Minimum direct gap among crystals with the rock-salt structure

Among 11 crystals with the rock-salt structure, one is sought whose minimum direct gap equals 3.261 eV, to within 0.100 eV. Candidates are calculated one after another with HSE06@PBE, using GPAW. The calculations rest on crystal structures obtained beforehand by relaxation with r2SCAN.

The candidates and their known values of the mean atomic mass are presented in the following table.

| candidate | mean atomic mass (u) |
|---|---|
| RbBr | 82.69 |
| SrO | 51.81 |
| NaCl | 29.22 |
| SrTe | 107.61 |
| CaS | 36.07 |
| CsCl | 84.18 |
| KCl | 37.27 |
| LiCl | 21.20 |
| RbCl | 60.46 |
| BaSe | 108.15 |
| KBr | 59.50 |

The choice of candidates rests on earlier findings for crystals with the rock-salt structure, according to which their mean atomic masses and minimum direct gaps mostly vary in opposite directions.

Starting with CaS, the calculated minimum direct gap amounts to 4.478 eV. Since the value exceeds the target, the search turns to a crystal with a higher mean atomic mass, namely RbCl (60.46 u). The result is 6.236 eV. For RbCl, the result moved away from the target in spite of the rule of thumb. Evidently the mean atomic mass is not all that matters, and further candidates are considered. As the result is too high, BaSe is chosen next, its mean atomic mass of 108.15 u being higher. It produces 3.067 eV. A linear estimate based on the last two calculations gives a mean atomic mass of approximately 105.23 u. The search continues with SrTe, whose mean atomic mass of 107.61 u is the nearest available, and obtains 3.320 eV. The value lies within the tolerance of the target, and the crystal sought has been identified after four runs.